This search goes through 12 crystals that contain silicon for a minimum direct gap of 0.628 eV, within 0.100 eV. WC calculations in FLEUR treat one candidate at a time. The structures used here are r2SCAN relaxations.

For every candidate the mean atomic mass is known in advance:

<table>
<tr><th>candidate</th><th>structure</th><th>mean atomic mass (u)</th></tr>
<tr><td>Be2SiSnP4</td><td>I-4</td><td>36</td></tr>
<tr><td>SiGe2</td><td>P3m1</td><td>58</td></tr>
<tr><td>SiGe</td><td>P-6m2</td><td>50</td></tr>
<tr><td>Ag4SiGeS6</td><td>P1</td><td>60</td></tr>
<tr><td>TiSi2GeO8</td><td>Immm</td><td>25</td></tr>
<tr><td>Si2Ge</td><td>P-3m1</td><td>43</td></tr>
<tr><td>CdAg2SiTe4</td><td>I-42m</td><td>108</td></tr>
<tr><td>Si3SnO8</td><td>C2/m</td><td>28</td></tr>
<tr><td>LaSiO</td><td>R-3m</td><td>61</td></tr>
<tr><td>Si5Ge3</td><td>Amm2</td><td>45</td></tr>
<tr><td>SiC</td><td>P6_3mc</td><td>20</td></tr>
<tr><td>SiGe</td><td>R-3m</td><td>50</td></tr>
</table>

For crystals that contain silicon, earlier results link a higher mean atomic mass to a smaller minimum direct gap in most cases, which helps pick the next candidate.

1. Starting with Ag4SiGeS6 gives 0.789 eV.
2. That is too high, so the next candidate has a higher mean atomic mass: LaSiO, at 61 u. It gives 0.715 eV.

A match. Search finished after two runs.